The question here is at which biaxial strain in the (110) plane the density of Ca2MgGe2Pb (P-4m2) comes to 4.34 g/cm³, to within 0.02 g/cm³. Calculations with MACE-MPA-0 in MACE 0.3.16 are used to find it. For this question, results are available only for -2.4, -1.2, 0, +1.2 and +2.4 %.

We start with 0 % and obtain 4.50 g/cm³. We know that stretching a crystal usually lowers its density. With the current value too high, this points to +1.2 % as the next setting, and the run there gives 4.42 g/cm³.

A linear estimate from the last two runs points to about +2.4 %. The nearest setting we can use is +2.4 %, and it gives 4.35 g/cm³. With this, the target of 4.34 g/cm³ is met within the tolerance, and we stop.